# Finding among crystals that contain indium a crystal with a given elastic constant C13

To find which of 15 crystals that contain indium reaches an elastic constant C13 of 159.20 GPa within 4.00 GPa, the candidates are calculated in turn with SevenNet-l3i5+D3(BJ) in SevenNet. For each candidate, the mean nearest-neighbour distance is already known from previous calculations and is listed below.

| candidate | structure | mean nearest-neighbour distance (Å) |
|---|---|---|
| Y2Al3GaIn2O12 | R3 | 1.9951 |
| AlIn3As4 | P3m1 | 2.5761 |
| Ga2InP3 | P6_3mc | 2.3949 |
| GaIn4BN6 | P3 | 1.8741 |
| ScZnInO4 | R3m | 2.0403 |
| ScInN2 | P4/mmm | 2.2844 |
| Sc4InN5 | I4/mmm | 2.2309 |
| AlInCu2Te4 | I-4 | 2.5994 |
| GaInB2N4 | P-42m | 1.7429 |
| AlInO3 | R3m | 1.9464 |
| GaIn3Se4 | P3m1 | 2.6098 |
| ScGa2InO6 | P-3m1 | 1.9894 |
| Al2In3As3P2 | R3m | 2.4693 |
| AlGa2InO6 | P-3m1 | 1.9699 |
| ScAlIn2O6 | R3 | 1.9920 |

The choice of candidates is guided by earlier results for crystals that contain indium: there, a larger mean nearest-neighbour distance mostly comes with a lower elastic constant C13. The first candidate is ScInN2, with a calculated elastic constant C13 of 116.07 GPa. The result is below the target. The search therefore moves to a crystal with a smaller mean nearest-neighbour distance, Y2Al3GaIn2O12 (1.9951 Å), which gives 110.64 GPa. The calculation for Y2Al3GaIn2O12 did not follow the rule of thumb and moved away from the target. This means the mean nearest-neighbour distance does not account for everything, and further candidates are tried. To bring the value up, the next candidate should have a smaller mean nearest-neighbour distance. The choice is GaInB2N4, at 1.7429 Å, which gives 158.15 GPa. The search is complete after three runs, because this crystal matches the target within the tolerance.